## Screening crystals of space group Pm for a target minimum direct gap

The goal is a minimum direct gap of 2.71 eV, to within 0.09 eV, among 11 crystals of space group Pm. Candidates are calculated one after another with r2SCAN in VASP 6.6.1. Relaxation of the structures had been done earlier, with PBE.

The table gives the known mean atomic mass of every candidate.

```
candidate   mean atomic mass (u)
AlGa2InAs4                    73
AlIn5As4P2                    80
HfSi5C6                       33
ZrSi5N8                       25
Al2AsP                        40
Ta2NbVO10                     48
In8As3P5                      81
Si5Ge3                        45
Si2GeSnO8                     31
ZnCd3Se2S2                    78
GaIn3N4                       59
```

Earlier results for crystals of space group Pm show that those with a higher mean atomic mass mostly have a smaller minimum direct gap. This guides the choice of candidates. First run: Ta2NbVO10, giving 1.95 eV. Below the target. Next is Si2GeSnO8, whose mean atomic mass is lower at 31 u, with a result of 2.71 eV. That is the crystal sought. Search complete after two runs.